Target: a mean nearest-neighbour distance of 2.519 Å for NiAgAsBr (R3m), within 0.003 Å. Parameter: pressure. Method: MACE-MPA-0 in MACE. Only the settings 0, 1.5, 3, 4.5 and 6 GPa can be run.

A first calculation at 0 GPa yields 2.540 Å. The last value is too high. Because pressure usually brings the atoms closer together, the search moves to 3 GPa. The result there is 2.500 Å. The linear estimate is 1.6 GPa. The next run is therefore at 1.5 GPa, and it gives 2.518 Å. The deviation from the target is within the tolerance, which ends the search.